The task is to find, among 14 crystals that contain nitrogen, a crystal with a volume per atom of 12.31 Å³, within 0.30 Å³. Candidates are calculated one at a time with WC in SIESTA. For every candidate, the mean atomic mass is known in advance, as listed here.

```
candidate	structure	mean atomic mass (u)
Sr3AsN	Pm-3m	70
ScAl3N4	P-43m	23
GaN	rock salt	42
Sc3InN4	R-3m	38
Si5GeN8	F-43m	23
AlGa2BP2N2	Pm	33
Nb4N2O	P-6m2	59
ZnAl6SiN8	Pm	23
ScInN2	P4/mmm	47
Al4B4As3N5	P3m1	28
Sc2AlN3	C2/m	26
Hf4Sn2CN	P-3m1	122
Sc4AlIn3N8	Cm	41
Y2GaN3	I4/mmm	48
```

Among crystals that contain nitrogen, those with a higher mean atomic mass have mostly had a larger volume per atom in earlier results, and the search uses this as a guide. The calculation for Si5GeN8, chosen first, gives a volume per atom of 8.66 Å³. The result is too low. The next candidate, ScInN2, has a higher mean atomic mass (47 u) and gives 12.13 Å³. This crystal therefore meets the criterion, and the search stops after two runs.